The question addressed is which shear strain between [100] and [001] gives Ba2ZrTiO6 (P4/mmm) a mean nearest-neighbour distance of 2.1744 Å to within 0.0005 Å. The answer comes from a series of rigid-ion Morse calculations in LAMMPS 22 Jul 2025. The available settings are 0, +1.2, +2.4 and +3.6 %, and runs at any other setting are not possible.

The search begins at 0 %, where the calculation gives 2.1808 Å.

With the starting setting at the edge of what is available and its result above the target, the search can only proceed in one direction. It moves to +2.4 %, where the calculation returns 2.1746 Å. The value is close enough to the target, and the workflow ends the search at this point.